Calculations with r2SCAN in GPAW determine which pressure brings the volume per atom of CsF (rock salt) to 27.425 Å³, within 0.200 Å³. Runs are possible only at the following settings: 0, 2, 4 and 6 GPa.

The first run, at 2 GPa, gives 25.613 Å³. With the result too low, the search turns to the side indicated by physics: pressure lowers the volume per atom. Accordingly, 0 GPa is run next and returns 27.393 Å³. That lies within the tolerance, so no further run is needed. Total: two runs.